Task: pick out, from 12 films with (100) faces that contain arsenic, one with an electron affinity of 4.06 eV (within 0.04 eV). The electron affinity comes from HSE06 runs in VASP 6.6.1, one crystal per run. Structural relaxation was done first, with r2SCAN, not with the method used for the values here. Earlier calculations give the band gap of each candidate. They are listed below.

```
candidate         crystal structure    film  band gap (eV)
In2CuAsSe2(100)               I-4m2   8.4 Å          0.812
Al2InSbAs2(100)                Imm2  10.5 Å          1.223
In3SbAs2(100)                 I-4m2   4.4 Å          1.762
Ga2AgAsSe2(100)               I-4m2   8.0 Å          0.410
Y4ScAs5(100)                   I4/m   9.0 Å          0.382
GaInAs2(100)                 Pmn2_1  16.5 Å          1.375
Al5As3P2(100)                 I-4m2   4.0 Å          2.828
In3As2P(100)                   Imm2   4.3 Å          2.322
In2AsN(100)                  Pmn2_1   5.8 Å          1.350
Al2CuAsSe2(100)               I-4m2   3.9 Å          1.824
Al2Ga3Sb4As(100)               Imm2   6.4 Å          0.572
Ga2InSbAs2(100)                Imm2   4.2 Å          1.995
```

We use a rule from earlier results for films with (100) faces that contain arsenic. A larger band gap usually comes with a smaller electron affinity. This guides the choice.

First up is Ga2AgAsSe2(100), with a result of 4.38 eV.

The result is above the target. We move to In2CuAsSe2(100), with a larger band gap of 0.812 eV. Its result is 4.38 eV.

This is above the target. Next comes GaInAs2(100), whose band gap is larger: 1.375 eV. It gives 3.89 eV.

Drawing a straight line through the last two results suggests a band gap of about 1.180 eV. Next is Al2InSbAs2(100), which comes nearest with 1.223 eV. It returns 4.09 eV.

That is the crystal we wanted. It took four runs.